**Finding the biaxial strain in the (110) plane that gives a target in-plane stress for BaCu2O2 (I4_1/amd)**

Question: at what biaxial strain in the (110) plane does the in-plane stress of BaCu2O2 (I4_1/amd) reach −1.83 GPa, within 0.30 GPa? I answered this with PET-OMAD-S calculations in UPET. The setting can only take the values -3, -1.5, +1.5 and +3 %.

At −3 % the result is −3.43 GPa. The last value is too low, and more stretching needs more tensile stress. The next setting is therefore −1.5 %, with a result of −1.72 GPa.

This meets the target within the tolerance. Total: two runs. The exact value −1.83 GPa lies at about −1.60 %, by interpolation between runs.